**Crystals of space group R-3c: screening for a given elastic constant C11**

This page records a search among 10 crystals of space group R-3c for an elastic constant C11 of 199 GPa (tolerance 6 GPa). Calculations were done one by one with PBEsol in the unnamed plane-wave code. The table below gives the formation energy of each candidate, taken from earlier calculations.

| candidate | formation energy (eV/atom) |
|---|---|
| NbAl5 | -0.2450 |
| Ga2O3 | -1.9260 |
| Al2S3 | -1.1128 |
| NaBiO3 | -1.1473 |
| ScInO3 | -2.4864 |
| Zr3O2 | -2.2297 |
| Lu2O3 | -3.5693 |
| Sc2O3 | -3.6059 |
| Sr3LiAsO6 | -2.4417 |
| LuScO3 | -3.3638 |

The choice follows a trend seen earlier among crystals of space group R-3c, where a higher formation energy mostly goes with a lower elastic constant C11.

The search starts at Sr3LiAsO6, whose elastic constant C11 is 213 GPa. Since the result is above the target, I picked Zr3O2, with a higher formation energy of -2.2297 eV/atom. Its result is 345 GPa. The result for Zr3O2 moved away from the target, against the rule of thumb, so formation energy is not all that counts. I continued the search. To bring the value down I chose NbAl5, with a higher formation energy (-0.2450 eV/atom). It gives 202 GPa. This crystal is the match, and the search is finished after three runs.